### Finding the right defect formation energy among zirconium vacancies

We want a crystal with a defect formation energy of 6.66 eV, within 0.10 eV, from a list of 11 zirconium vacancies. Method: PBE+D3(BJ), program: unnamed code, one candidate per run. For a start, here is the outward shift of the neighbours of each candidate from earlier calculations.

\begin{tabular}{lrrr}
\hline
candidate & crystal structure & defect & mean outward shift of neighbours (Å) \\
\hline
Zr3Se4S2 & P-3m1 & Zr vacancy (next to 6 Se), cell of 35 atoms & -0.103 \\
Zr2Hf3Se10 & P-3m1 & Zr vacancy, cell of 44 atoms & -0.137 \\
ZrSnSe4 & C2/m & Zr vacancy, cell of 35 atoms & -0.134 \\
ZrTiS4 & P-3m1 & Zr vacancy, cell of 23 atoms & -0.041 \\
ZrHf2Te3Se3 & P3m1 & Zr vacancy, cell of 35 atoms & 0.061 \\
Zr2Sn2Se5S3 & Cm & Zr vacancy (next to 2 S and 4 Se), cell of 23 atoms & -0.164 \\
Zr2TeS3 & P3m1 & Zr vacancy (3-fold site), cell of 23 atoms & -0.077 \\
ZrSe2 & CdI2 type & Zr vacancy, cell of 23 atoms & 0.018 \\
ZrSe3 & P2\_1/m & Zr vacancy, cell of 31 atoms & -0.015 \\
ZrTiSe2S2 & P3m1 & Zr vacancy, cell of 23 atoms & 0.126 \\
Zr3TiSe7S & P3m1 & Zr vacancy (site 2 of 3), cell of 35 atoms & -0.095 \\
\hline
\end{tabular}

Among zirconium vacancies, a larger outward shift of the neighbours mostly goes with a lower defect formation energy in earlier results. We use that to guide the choice.

1. The Zr vacancy in ZrTiSe2S2 goes first and gives 6.45 eV.
2. Below target. Next is the Zr vacancy in ZrHf2Te3Se3, with a smaller outward shift of the neighbours (0.061 Å). Result: 4.94 eV.
3. That went the wrong way for the Zr vacancy in ZrHf2Te3Se3. Outward shift of the neighbours clearly isn't the whole story, but the search goes on. With the result too low, a candidate with a smaller outward shift of the neighbours is selected, namely the Zr vacancy in ZrSe3 at −0.015 Å. It yields 2.32 eV.
4. The result for the Zr vacancy in ZrSe3 goes against the guide, so there is more at play than outward shift of the neighbours. We keep going. Since the value was too low, the Zr vacancy in Zr2Sn2Se5S3 was calculated next, as its outward shift of the neighbours of −0.164 Å was smaller. The result was 6.68 eV.

This is the crystal we were looking for, found after four runs.